Finding the share of In replaced by Pb that sets the distance to the site's neighbours of InAs (zinc blende)

We look for the share of In replaced by Pb at which InAs (zinc blende) has a distance to the site's neighbours of 2.8155 Å, within 0.0070 Å. The runs use PET-OMat-S in UPET. Calculations exist for 0, 6.25, 12.5 and 25 % and for no other settings.

At 0 %, the first run gives 2.6812 Å. The first run used an end setting and gave a value that was too low. Only settings on one side remain. The next is 6.25 %, which gives 2.7738 Å.

That is closer, but not there yet. Going further, to 12.5 %, gives 2.7890 Å. The linear estimate is about 23.4 %. We use 25 %, the nearest setting, and obtain 2.8149 Å. That matches 2.8155 Å within the tolerance, and the search is done.